Tuning the longitudinal speed of sound of LiCl (rock salt) through the share of Li replaced by Na

The question is at what share of Li replaced by Na the longitudinal speed of sound of LiCl (rock salt) equals 4.558 km/s, give or take 0.050 km/s. Each run is a PBEsol calculation in Quantum ESPRESSO. Only a fixed set of settings can be run here: 0, 25, 50, 75 and 100 %.

The search begins at 0 %, with a result of 5.546 km/s. Too high on the first run, at the edge of the range. Only one direction is left to search. With 25 %, the result is 5.319 km/s. That was the right way, though not far enough. A run further on, at 50 %, gives 5.007 km/s. Going by a straight line through the last two results, the target should be near 86 %. At 75 %, the nearest setting, we get 4.782 km/s. Drawing a straight line through the last two results gives roughly 100 %. The nearest setting we can use is 100 %, and it gives 4.581 km/s. That matches 4.558 km/s within the tolerance, so no more runs are needed.